At which strain along a shortest lattice vector under uniaxial stress does the minimum direct gap of AgBiCl4 (single layer) come to 1.64 eV, within 0.01 eV? This is found out here by a series of calculations with PBEsol, carried out in VASP 6.6.1. Runs are restricted to a fixed set of settings, namely 0, +1, +2 and +4 %.

First, the calculation is run at +2 %, giving 1.52 eV. So far the value is too low. One run is not enough to show which way to go, so the calculation is repeated at +4 %, giving 1.42 eV. The next setting is found with a straight line through the last two runs, which meets the target at about -0.4 %. At 0 %, the nearest setting available, a value of 1.64 eV is obtained. This is within the tolerance, so the search is complete.